Which pressure gives HfMoN2 (P-6m2) a density of 11.71 g/cm³, within 0.03 g/cm³? Calculations with r2SCAN in VASP 6.6.1 will tell us. Here the choice is fixed in advance: a run is possible at 0, 5, 10 and 15 GPa and at no other setting.

Our first run is at 15 GPa, and it returns 12.04 g/cm³.

So far the result is too high. We know that pressure raises the density. That points us to 5 GPa, which comes out at 11.70 g/cm³. Here the result is inside the tolerance, and the search is done after two runs.